# AlBO3 (R-3c): adjusting the biaxial strain in the (0001) plane to reach a given mean nearest-neighbour distance

We want to know the biaxial strain in the (0001) plane for which the mean nearest-neighbour distance of AlBO3 (R-3c) comes to 1.521 Å within 0.002 Å. Calculations with PET-OMat-S, carried out in UPET 0.3.1, will tell us. For this task, the runs have been set up at -3, -1.5, 0, +1.5 and +3 % and at no other settings.

The first calculation, at 0 %, yields 1.500 Å.

Since the value is too low and stretching a crystal usually moves its atoms apart, there is no need to test settings on the other side. The next run, at +3 %, produces 1.520 Å.

This result is within the tolerance, which completes the search.